Which share of Al replaced by Ga gives AlCdSbTe (R3m) a lattice parameter a of 7.721 Å? A result within 0.001 Å counts as a hit. Runs are made with HSE06 in the unnamed code. The runs are limited to 0, 33.3, 66.7 and 100 %.

We start at 66.7 %. The result is 7.714 Å. This value is too low. One run does not show which way to go. So we make a second run at 33.3 %. It gives 7.720 Å. The tolerance is met. The search took two runs in total.